Task: find the pressure at which the lattice parameter a of Ti2CS (P6_3/mmc) reaches 3.114 Å, within 0.004 Å. Calculations with LDA in VASP answer this. Runs are possible only at 0, 2, 4 and 8 GPa.

Starting at 0 GPa yields 3.145 Å. Because pressure usually shortens the lattice parameters, a value that is too high calls for a move toward 2 GPa. There the result is 3.134 Å. By a linear estimate, the target lies near 5.6 GPa. The next run uses the nearest setting, 4 GPa, and returns 3.124 Å. The last step went the right way but not far enough. Next comes 8 GPa, further on. It gives 3.105 Å. No setting hits the target. 4 GPa and 8 GPa are neighbours, and 3.114 Å lies between their results, but neither result is within the tolerance. Closest is 8 GPa, with 3.105 Å. A straight line between the two reaches 3.114 Å at about 6.1 GPa.